Adjusting the strain along [110] under uniaxial stress to reach a target volume per atom in SrAg2S2 (I4_1/amd)

The question was at which strain along [110] under uniaxial stress the volume per atom of SrAg2S2 (I4_1/amd) comes to 23.981 Å³, within 0.020 Å³. I answered it by calculations with r2SCAN in the unnamed code. Runs are possible only at the following settings: -2, -1, 0, +1 and +2 %.

The starting point was 0 %, where the result was 23.882 Å³. With the result too low, I relied on the fact that stretching a crystal usually gives it more volume. That points towards +2 %, which gave 24.065 Å³.

On a straight line through the two latest runs, the target falls at about +1.1 %. The run at +1 %, the closest available, gave 23.973 Å³. With this result the target is met within the tolerance, after three runs.